### Finding the pressure at which CsF (rock salt) reaches a target Debye temperature

The task is to tune the pressure for CsF (rock salt) until its Debye temperature is 176.8 K, give or take 0.4 K. Each run is a PBEsol calculation in VASP. Runs are possible only at 0, 1, 2 and 3 GPa.

The first run is at 1 GPa. It gives 173.9 K.

The result lies below the target. To see which way to move, we run at 3 GPa. The value there is 178.3 K.

Draw a straight line through the last two points. It hits the target near 2.3 GPa. The next run is at 2 GPa and gives 176.8 K.

That is close enough to 176.8 K. We stop here.